### Tuning the band gap of GaAlN2 (Cm) by biaxial strain in the (100) plane

At which biaxial strain in the (100) plane does the band gap of GaAlN2 (Cm) reach 2.8 eV, within 0.1 eV? LDA calculations in SIESTA answer this. Geometries come from an earlier relaxation with r2SCAN. The available settings are -0.75, 0, +0.75 and +1.5 %, and no others.

We start at 0 % and obtain 3.1 eV. The result is above the target, and the direction to move is not yet known. A run at +1.5 % gives 2.8 eV. That meets the target 2.8 eV within the tolerance. Search complete after two runs.